Calculations with PBEsol in Quantum ESPRESSO 7.5 were used to find at which pressure the maximum zone-centre phonon frequency without LO shift of RuS2 (Pa-3) came to 449 cm⁻¹, within 1 cm⁻¹. The settings open to the runs were limited to 0, 3, 6 and 9 GPa.

A first run was made at 0 GPa, giving 439 cm⁻¹. The value from the first run, made at the edge of the available settings, was too low. This left settings on one side only. 3 GPa came next and gave 449 cm⁻¹. This met the target: at 3 GPa the value was 449 cm⁻¹, after two runs in all.